The question here is which of 8 crystals with the half-Heusler structure that contain silicon reaches a shear modulus of 43 GPa, within 2 GPa. Candidates are calculated one after the other with PBEsol, using GPAW. The following table collects the volume per atom of the candidates, as found in earlier calculations.

```
candidate	volume per atom (Å³)
CoMoSi	13.8
HfPtSi	18.4
HfPdSi	18.1
TiPdSi	16.4
HfNiSi	15.7
KAlSi	24.6
TiNiSi	14.0
LiInSi	19.8
```

Within crystals with the half-Heusler structure that contain silicon, previous results show an opposite trend between the two properties: as the volume per atom increases, the shear modulus mostly decreases. The next candidate is chosen with this in mind.

1. The search starts with HfPdSi, whose shear modulus turns out to be 64 GPa.
2. Too high, so the next choice is LiInSi, whose volume per atom is larger (19.8 Å³). The result is 43 GPa.

With this result the search is complete. It took two runs in total.